# Adjustment of the density of states near the Fermi level of Ta (bcc) through the share of Ta replaced by Ti

For Ta (bcc), the share of Ta replaced by Ti is sought at which a density of states near the Fermi level of 1.92 states/eV per atom is obtained, with a tolerance of 0.03 states/eV per atom. All runs were carried out with PBE in Quantum ESPRESSO 7.5. Runs can be carried out at 0, 25, 50, 75 and 100 % and at no other settings.

A first run at 50 % gives 1.83 states/eV per atom. The result falls short of the target. The direction of change cannot be inferred from one run alone, so a second run is made at 25 %. It gives 1.60 states/eV per atom. The previous step went in the wrong direction, so the next calculation is performed at 100 %, on the other side, and gives 2.29 states/eV per atom. The target lies between the results at 50 % and 100 %, so the next calculation is carried out at 75 %, giving 1.91 states/eV per atom. Since the deviation from 1.92 states/eV per atom is within the tolerance, this setting was accepted and the search was terminated after four runs.